The question is at which pressure the density of TaNb4CN4 (Amm2) reaches 9.308 g/cm³, within 0.020 g/cm³. This is answered by calculations with PET-OMat-S in UPET. Calculations can be carried out at 0, 4, 8 and 12 GPa only.

At 0 GPa, a value of 9.201 g/cm³ is obtained. The value so far is too low. Since pressure raises the density, the next run uses 8 GPa, which gives 9.431 g/cm³. A linear estimate from the last two runs puts the target at about 3.7 GPa. The closest setting available, 4 GPa, was used and gives 9.318 g/cm³. This falls within the tolerance, so the search is complete after three runs.